### Searching crystals of space group Fm-3m for a target minimum direct gap

To find which of 10 crystals of space group Fm-3m reaches a minimum direct gap of 2.204 eV within 0.200 eV, the candidates are calculated in turn with HSE06 in VASP. The crystal structures used here were relaxed beforehand with r2SCAN.

The mean atomic mass of each candidate is already known and is listed below.

| candidate | mean atomic mass (u) |
|---|---|
| Cs2InAgBr6 | 96.8 |
| TiSnF6 | 35.1 |
| Ba2ZrSnO6 | 58.1 |
| Na3YF6 | 27.2 |
| Cs2PtI6 | 135.8 |
| K2PtCl6 | 54.0 |
| Sr2TiSnO6 | 43.8 |
| TiSnBr6 | 80.8 |
| Sr2ScNbO6 | 40.9 |
| Tl2SnBr6 | 111.9 |

For crystals of space group Fm-3m, earlier results indicate that the minimum direct gap is mostly smaller where the mean atomic mass is higher. The search uses this to decide which candidate to try. The first calculation is for Ba2ZrSnO6. Its minimum direct gap comes out as 5.878 eV. Because the value is too high, the search turns to Tl2SnBr6, which has a higher mean atomic mass (111.9 u). The calculation gives 2.147 eV. This crystal is the one that was looked for, so the search ends here.